Exercise: at which pressure does the Drude plasma energy of ZnAu (CsCl type) reach 9.87 eV, within 0.02 eV? Calculations with r2SCAN in the unnamed code answer this. The search is restricted to 0, 5, 10 and 20 GPa, since no other settings can be run.

A first run at 0 GPa yields 9.64 eV.

Too low already at the end setting: this leaves only the settings on one side. Trying 5 GPa next gives 9.76 eV.

A linear estimate gives about 9.6 GPa. The nearest setting that can be run is 10 GPa. It gives 9.88 eV.

This is within the tolerance, and the search stops here, after three runs.